### Choice of strain along [100] under uniaxial stress to reach a specified density for ZrV4N5 (Immm)

The question addressed here is which strain along [100] under uniaxial stress gives ZrV4N5 (Immm) a density of 6.574 g/cm³, to within 0.005 g/cm³. Runs are carried out with PBEsol in VASP. It should be borne in mind that the workflow permits runs at -1.2, 0, +1.2 and +2.4 % alone.

The search begins at +1.2 %, where the value is 6.535 g/cm³.

The value so far is too low. Since stretching a crystal usually lowers its density, the next setting lies on the side this indicates, and 0 % gives 6.571 g/cm³.

This is within tolerance of the target, so the search ends here.